# Identification of a crystal of prescribed Young's modulus among crystals that contain fluorine

Among 12 crystals that contain fluorine, the one with a Young's modulus of 102.8 GPa, within 2.0 GPa, was sought. The Young's modulus was calculated for one candidate at a time with CHGNet 0.3.0 in the chgnet package. Earlier calculations have provided the volume per atom for each candidate. These values are given below.

```
candidate         volume per atom (Å³)
K2NaAlF6 (Fm-3m)                14.048
CsRbGeF6 (F-43m)                20.186
MgCoF4 (Cmmm)                   11.779
CoNiF4 (Cmmm)                   11.851
K2NaInF6 (Fm-3m)                16.620
Cs2SnF6 (P-3m1)                 21.095
Na2FeCoF6 (C2/m)                12.226
MnIn2F4 (I4/mmm)                17.674
K2SnF6 (P-3m1)                  16.812
Tl2SnF6 (P-3m1)                 18.680
CsRbSiF6 (F-43m)                19.122
MgF2 (Pbcn)                     11.172
```

Among crystals that contain fluorine, a larger volume per atom has been found in earlier results to go mostly with a lower Young's modulus, and the choice of candidates was guided accordingly.

The search was begun with Na2FeCoF6, for which 24.6 GPa was obtained.

A crystal with a smaller volume per atom was needed after this low value, and MgF2, at 11.172 Å³, was calculated, giving 102.2 GPa.

This crystal was therefore identified as the one sought, after two runs.